I looked for a maximum zone-centre phonon frequency without LO shift of 194.19 cm⁻¹, within 20.00 cm⁻¹, among 11 crystals that contain antimony. Each candidate was calculated in turn, using PBE in Quantum ESPRESSO. Below is what earlier calculations give for the volume per atom of each candidate.

```
candidate         volume per atom (Å³)
SrSb2O6 (P-31m)                  15.12
GaBSbP (R3m)                     19.65
Ga3SbP2 (P3m1)                   23.67
In2SbAs (P-4m2)                  32.92
Li2TaSbO6 (R-3)                  10.82
InBSbAs (Pmm2)                   23.55
AuSbTeSe (P3m1)                  26.33
Al3InSb4 (Pmm2)                  31.54
Nb3Sb (Pm-3n)                    18.53
Sr4Sb2O (I4/mmm)                 31.00
GaSb (wurtzite)                  29.90
```

Earlier results help here. For crystals that contain antimony, those with a larger volume per atom mostly show a lower maximum zone-centre phonon frequency without LO shift. So the volume per atom guides the search.

I started with InBSbAs, which gave 617.87 cm⁻¹. The result was above the target. So I went to a larger volume per atom and chose In2SbAs (32.92 Å³). That gave 186.76 cm⁻¹. This one fits, so I stopped here.